# Effective electron mass of crystals of space group P3m1: search for a target value

Calculations with PBEsol in GPAW 26.7.0 were made, one candidate at a time, to find which of 8 crystals of space group P3m1 had an effective electron mass of 0.12 mₑ within 0.03 mₑ. Before these calculations, the structures had been relaxed with PBE. The candidates, with their band gap from earlier calculations, were as follows.

| candidate | band gap (eV) |
|---|---|
| K3BiSbCl9 | 2.575 |
| MgZn2HgS4 | 0.851 |
| ZnCd5SeS5 | 0.598 |
| Na3BiSbCl9 | 2.433 |
| LiAlS2 | 1.400 |
| Tl3BiSbCl9 | 2.510 |
| MgCd3Te2Se2 | 0.335 |
| Rb3BiSbCl9 | 2.656 |

Previous results for crystals of space group P3m1 indicated that the effective electron mass mostly rose with the band gap, those with a larger band gap having a larger effective electron mass. The search followed this.

The search began with K3BiSbCl9, which gave 0.91 mₑ. Since the value exceeded the target, MgZn2HgS4, with its smaller band gap of 0.851 eV, was taken next, giving 0.14 mₑ. That result was within the tolerance, and the search among the crystals ended with this one.